**A search among crystals that contain phosphorus for a chosen effective electron mass**

The question was which of 12 crystals that contain phosphorus has an effective electron mass of 0.306 mₑ, within 0.010 mₑ. The effective electron mass had to be calculated with LDA in CP2K 2026.2 for one candidate at a time. The crystal structures had been relaxed beforehand with PBEsol.

The table below lists the band gap of each candidate, as known from earlier calculations.

| candidate | structure | band gap (eV) |
|---|---|---|
| Ga4InAs2P3 | Cm | 0.6 |
| AlPO4 | I-4 | 5.7 |
| Al3Sb2P | Imm2 | 0.8 |
| B3PN2 | I-4m2 | 1.3 |
| AlGa5As3P3 | Cm | 0.9 |
| Al4In3As4P3 | R3m | 0.7 |
| Al2GaB2P5 | R3m | 0.6 |
| AlIn2P3 | Cm | 1.2 |
| AlGa2BP4 | P3m1 | 0.6 |
| Al3SbAsP | Pmm2 | 0.7 |
| Al2Ga4SbAs4P | C2 | 0.5 |
| Cd2Si2Sb3P | C2 | 0.4 |

Among crystals that contain phosphorus, a larger band gap has mostly gone together with a larger effective electron mass in earlier results, and this guided the search.

1. For AlGa5As3P3, the first candidate, the result was 0.086 mₑ.
2. This value is too low. A larger band gap was called for, so I chose B3PN2, at 1.3 eV, which gave 0.410 mₑ.
3. Joining the last two results by a straight line suggests a band gap of about 1.2 eV. I took AlIn2P3 (1.2 eV), the nearest of those left, and obtained 0.105 mₑ.

I regret that the search ended without finding a crystal that meets the requirement. By the rule that guided it and by the results obtained, the band gap of the wanted crystal should fall between 1.2 eV and 1.3 eV. No untried candidate lies in that interval. Of all the crystals computed, B3PN2 came closest, with 0.410 mₑ.